Among 9 crystals that contain titanium, a crystal with a density of 9.50 g/cm³, within 0.20 g/cm³, was sought. Candidates were calculated one after another using PET-OMat-S in UPET. For each candidate, the mean atomic mass was known beforehand:

| candidate | structure | mean atomic mass (u) |
|---|---|---|
| TiSiGe | P2 | 50 |
| TiCrCN | Pmmm | 31 |
| ZrTiC2 | R-3m | 41 |
| La2Ti2O7 | Cmc2_1 | 44 |
| TiO2 | P6_422 | 27 |
| TiNbAl2Co8 | P3m1 | 56 |
| Ti2Nb2VN5 | I4mm | 40 |
| Li2TiNiS4 | P2/m | 31 |
| Hf2Ti2NbN5 | Cm | 62 |

Candidates were picked using a trend seen in earlier results for crystals that contain titanium, where those with a higher mean atomic mass mostly showed a higher density.

1. The first candidate was TiNbAl2Co8, with a density of 7.59 g/cm³.
2. The result was below the target, so the next candidate had a higher mean atomic mass. This was Hf2Ti2NbN5 (62 u), which gave 9.45 g/cm³.

With a result within the tolerance around the target of 9.50 g/cm³, this crystal was taken as the match after two runs.